### Notes on share of Ti replaced by Nb and the target density of HfTi3O8 (C222)

Target: a density of 5.03 g/cm³ for HfTi3O8 (C222), within 0.05 g/cm³. To get there, the share of Ti replaced by Nb is changed and each run is calculated in VASP 6.6.1 with PBE. Runs can be done only at 0, 33.3, 66.7 and 100 %.

The first setting tried is 33.3 %, which gives 5.36 g/cm³. The value is above the target. To learn the direction, 100 % is tried next and gives 5.97 g/cm³. The last step went the wrong way. On the other side, at 0 %, the value is 5.06 g/cm³. With 5.06 g/cm³ at 0 %, the search ends.